At which biaxial strain in the (001) plane does the volume per atom of K2NiO2 (I4/mmm) reach 19.641 Å³, within 0.050 Å³? PET-OMat-S calculations in UPET answer this. Calculations are available only at -3, -2, -1 and 0 %.

At −1 %, the first run yields 20.271 Å³. It is known that stretching a crystal usually gives it more volume. The value so far is too high, so the search continues with −3 %, which yields 19.672 Å³. That result meets the target of 19.641 Å³ within the tolerance. The search stops after two runs.